### Finding the strain along [010] under uniaxial stress at which GaHO2 (Pnma) reaches a wanted volume per atom

At which strain along [010] under uniaxial stress does the volume per atom of GaHO2 (Pnma) reach 8.543 Å³, within 0.006 Å³? We answer this with MACE-MPA-0 calculations in MACE. Runs can be performed at -0.75, 0, +0.75 and +1.5 %, but not at any intermediate setting.

Starting at 0 %, we obtain 8.529 Å³. The result so far is too low. Since stretching a crystal usually gives it more volume, we move to +1.5 %, which gives 8.593 Å³.

The target lies between the results at 0 % and +1.5 %, so we try +0.75 % in between, which gives 8.560 Å³. Between the neighbouring settings 0 % and +0.75 % the result passes through 8.543 Å³, yet neither run falls within the tolerance. Of the two, 0 % is closer, giving 8.529 Å³. Interpolating linearly, we expect the target at roughly +0.34 %.